# Finding the strain along [001] under uniaxial stress at which Zn3P2 (P4_2/nmc) reaches a target transverse strain

The question for Zn3P2 (P4_2/nmc) is this: at which strain along [001] under uniaxial stress does its transverse strain come to -0.430 %, within 0.080 %? Calculations with PET-OMat-S+D3(BJ) in UPET will tell us. In answering this, we are restricted to the settings at which a run can be made, namely -2.4, -1.2, +1.2 and +2.4 %.

The first run, at -1.2 %, gives 0.398 %. We know that a crystal that is stretched in one direction usually shrinks across it. With the current value too high, this points us toward +1.2 %, and the run there gives -0.409 %. Since this is within the tolerance of the target, the search ends at this point.